This search looks for an ionisation energy of 5.14 eV, within 0.09 eV, among 11 films that contain oxygen, calculating one candidate at a time with PBE in VASP 6.6.1. Earlier calculations give the band gap of each candidate:

| candidate | crystal structure | film | band gap (eV) |
|---|---|---|---|
| ScInO3(001) | C2/m | 19.9 Å | 2.56 |
| Sc2TaNbO8(010) | Cmmm | 6.9 Å | 3.01 |
| TiZnO3(11-20) | R3c | 10.3 Å | 2.16 |
| Li2Nb2SO5(10-11) | – | 9 Å, S at the surface | 2.47 |
| TiNiO3(0001) | R-3 | 9.2 Å | 0.50 |
| Zn3Te2O(10-10) | – | 11 Å, O at the surface | 0.59 |
| MgCoO2(100) | Pmn2_1 | 4.9 Å | 0.35 |
| WPbO4(001) | I4_1/a | 12.2 Å | 3.27 |
| LaGaO3(11-20) | R-3c | 5.6 Å | 2.85 |
| InHO2(100) | Pmn2_1 | 13.3 Å | 1.52 |
| ZrGeO4(001) | – | 11 Å, O at the surface | 3.62 |

The choice draws on earlier results for films that contain oxygen: there, a larger band gap usually comes with a higher ionisation energy.

Candidate one is MgCoO2(100), at 3.99 eV. Below the target. Next is InHO2(100), whose band gap is larger at 1.52 eV, giving 6.43 eV. By a linear estimate from the last two results, the target lies near a band gap of 0.90 eV. The closest candidate left is Zn3Te2O(10-10) (0.59 eV), which yields 5.13 eV. This crystal is the one sought, and the search ends.